Which biaxial strain in the (0001) plane brings the band gap of MgWN2 (P6_3/mmc) to 0.96 eV, within 0.03 eV? MN12-L calculations in VASP 6.6.1 are made at several settings to find out. All calculations use crystal structures relaxed previously with HSE06. Runs are available only at -1, 0, +1 and +2 %.

Starting at 0 % gives a value of 1.37 eV. Too high, but the direction is not yet known, so the next run is at −1 %. It gives 1.49 eV.

The direction was wrong. On the other side, at +2 %, the result is 0.94 eV. The target of 0.96 eV is met within the tolerance, and the search is complete. By interpolation, the value of exactly 0.96 eV corresponds to about +1.91 %.